The question is which pressure brings the mean nearest-neighbour distance of MnNF (Pmn2_1) to 1.8888 Å, within 0.0008 Å. It is answered with r2SCAN in VASP 6.6.1. The data set covers 0, 2, 4 and 8 GPa and no other settings.

We start at 0 GPa. This gives 1.8938 Å.

Because pressure usually brings the atoms closer together, a value that is too high calls for a move to 4 GPa. The run with 4 GPa gives 1.8850 Å.

A linear estimate places the target at about 2.3 GPa. So the next run is at 2 GPa, which gives 1.8890 Å.

That is within the tolerance. In total the search took three runs.